Using VASP with PBEsol, we search for the pressure that brings the volume per atom of ScInN2 (R3m) to 14.364 Å³ within 0.040 Å³. Calculations are available only at 0, 2.5, 5 and 10 GPa.

Starting at 2.5 GPa gives 14.582 Å³. The current value is too high, and pressure lowers the volume per atom. The search therefore moves to 10 GPa, with 13.938 Å³. From a straight line through the last two points, the target lies near 5.0 GPa. The run at 5 GPa, closest to it, yields 14.351 Å³. This satisfies the tolerance, and the search is complete after three runs.